### Which of the films that contain germanium has the wanted work function

Which of 10 films that contain germanium has a work function of 4.76 eV, within 0.05 eV? The work function is calculated for one candidate at a time, with rev-vdW-DF2 in CP2K.

Earlier calculations give the mean nearest-neighbour distance of each candidate. The table lists these values.

```
candidate            crystal structure                     film  mean nearest-neighbour distance (Å)
Hf2Nb3W3Si6Ge4(100)                  –  12 Å, Hf at the surface                                2.658
Ti4PtSi2Ge(010)                      –   7 Å, Pt at the surface                                2.587
HfTaNbGe6(001)                       –  14 Å, Hf at the surface                                2.694
Nb3V2W3Si6Ge4(100)                   –   12 Å, V at the surface                                2.631
IrGe(001)                         Pnma                    9.4 Å                                2.491
Pt2SiGe(010)                    Pmc2_1                   12.0 Å                                2.423
ZrTaWSi2Ge(100)                      –   8 Å, Zr at the surface                                2.677
Ti4Si2GePb(010)                      –   7 Å, Pb at the surface                                2.649
NbWSi2Ge2(100)                       –  12 Å, Ge at the surface                                2.629
Cu4GeSb(001)                         –  12 Å, Ge at the surface                                2.578
```

For films that contain germanium, earlier results link the mean nearest-neighbour distance and the work function. A larger mean nearest-neighbour distance mostly means a smaller work function. The choice of candidates follows this rule.

1. For ZrTaWSi2Ge(100), the first candidate, the calculated work function is 3.33 eV.
2. This is too low, so the next candidate has a smaller mean nearest-neighbour distance: Pt2SiGe(010), with 2.423 Å. It gives 4.87 eV.
3. Too high. A crystal with a larger mean nearest-neighbour distance is next. IrGe(001) has 2.491 Å and gives 4.74 eV.

The result is close enough to the target of 4.76 eV. This crystal is the answer, found after three runs.